We ask at which biaxial strain in the (001) plane the strain normal to the plane of ScTaPb2O6 (Amm2) reaches 1.60 %, within 0.20 %, and answer with PET-OMat-S calculations in UPET. Runs are available at -2, -1, +1 and +2 % and at no other setting.

Our first run uses +2 % and returns −1.41 %. The value so far is too low. Since a crystal that is stretched in a plane usually gets thinner across it, the search moves to +1 %, which gives −0.74 %. A straight line through the two latest points meets the target near −2.5 %. At −2 %, the closest available setting, we obtain 1.64 %. This falls inside the tolerance, and no further run is needed.

All runs described so far appear below, listed in the order of execution.

| strain (%) | normal strain (%) |
|---|---|
| 2 | −1.41 |
| 1 | −0.74 |
| −2 | 1.64 |